Which biaxial strain in the (0001) plane brings the in-plane stress of CoCu (P3m1) to 2.8 GPa? We accept results within 0.6 GPa. Each run is done with VASP 6.6.1 at the PBE level. The list of possible settings is fixed: -1.5, -0.75, +0.75 and +1.5 %. Runs at other settings are not possible.

At -1.5 %, the first calculation gives -6.2 GPa.

The search stands at a value that is too low. It is known that more stretching needs more tensile stress. Following that, the next setting is +0.75 %. It gives 2.7 GPa.

The result falls within the tolerance. The search is done, with two runs in total.